**A survey of crystals of space group R3m for a target refractive index**

Among 11 crystals of space group R3m, we seek one whose refractive index is 1.68 within 0.05, calculating candidates one by one with r2SCAN in the unnamed plane-wave code.

The table below lists the band gap of each candidate, taken from calculations carried out previously.

```json
[
  {"candidate": "ZnAlGaO4", "band gap (eV)": 2.525},
  {"candidate": "Ga4AsP3", "band gap (eV)": 1.651},
  {"candidate": "InGaZnO4", "band gap (eV)": 1.766},
  {"candidate": "B4AsP3", "band gap (eV)": 1.242},
  {"candidate": "LiAlO2", "band gap (eV)": 2.796},
  {"candidate": "MgAl2O4", "band gap (eV)": 5.492},
  {"candidate": "LiGaO2", "band gap (eV)": 1.438},
  {"candidate": "BaTiO3", "band gap (eV)": 2.877},
  {"candidate": "MgGa2O4", "band gap (eV)": 3.309},
  {"candidate": "Al4AsP3", "band gap (eV)": 1.682},
  {"candidate": "MgZnO2", "band gap (eV)": 1.991}
]
```

Which candidate to try is decided with reference to crystals of space group R3m, for which earlier work shows that a larger band gap is mostly accompanied by a lower refractive index.

We begin with MgGa2O4, which gives 1.89.

The value lies above the target, and MgAl2O4, whose band gap of 5.492 eV is larger, is tried next. The result is 1.72.

This is the crystal that was looked for, and no further candidates need be examined.